For Co4Si3Ge (P2_1) I wanted the pressure at which the lattice parameter a reaches 6.2699 Å, within 0.0050 Å. I searched for it with SevenNet-0 calculations in SevenNet. The available settings are 0, 2.5, 5, 7.5 and 10 GPa. No runs are possible between or beyond these values.

The search began at 0 GPa, with a result of 6.3219 Å. At this point the result was too high. It is known that pressure usually shortens the lattice parameters, and that told me which side to search on. The next setting was 5 GPa, with a result of 6.2723 Å. Since this lies within the tolerance, no further runs were needed. The search took two runs in total.